The aim is to identify, from 13 crystals of two elements, a crystal whose elastic constant C11 equals 386.6 GPa with a tolerance of 20.0 GPa. Candidates are calculated one after another with LDA in the unnamed plane-wave code.

Earlier calculations provide the formation energy for every candidate, as summarised in the following table.

```
candidate,formation energy (eV/atom)
LiAg (P4/mmm),-0.2201
TiCu (WC type),0.0791
TiNi5 (F-43m),-0.2606
TaC (P-62m),-0.1387
ZnHg (P4/mmm),0.0938
CdTe (zinc blende),-0.3625
Zn2Sn (antifluorite),0.1695
Tl4C3 (R-3m),1.5923
WSi2 (I4/mmm),-0.4409
LiPt7 (Fm-3m),-0.2599
SiGe (zinc blende),0.0123
TaPt3 (Cu3Au type),-0.5632
ScN (rock salt),-2.2997
```

For crystals of two elements, earlier data suggest that the elastic constant C11 is mostly lower where the formation energy is higher, which is used to direct the search.

We begin with SiGe, for which the elastic constant C11 is 143.8 GPa. The result is below the target, so TaPt3, with a lower formation energy of -0.5632 eV/atom, is calculated next and gives 422.0 GPa. A linear estimate based on the two latest results gives a formation energy of about -0.4900 eV/atom. The closest remaining crystal, WSi2 (-0.4409 eV/atom), yields 457.0 GPa. With WSi2, the result diverges from the target despite the rule of thumb, suggesting that factors other than the formation energy also play a role. The search goes on. Since the result lies above the target, the next candidate should have a higher formation energy. The choice is TaC (-0.1387 eV/atom), giving 311.2 GPa. A linear estimate from the last two results suggests that the target corresponds to a formation energy near -0.2950 eV/atom. The nearest remaining candidate is TiNi5, with -0.2606 eV/atom, which yields 368.4 GPa. This crystal therefore meets the criterion of 386.6 GPa, and the search concludes after five runs.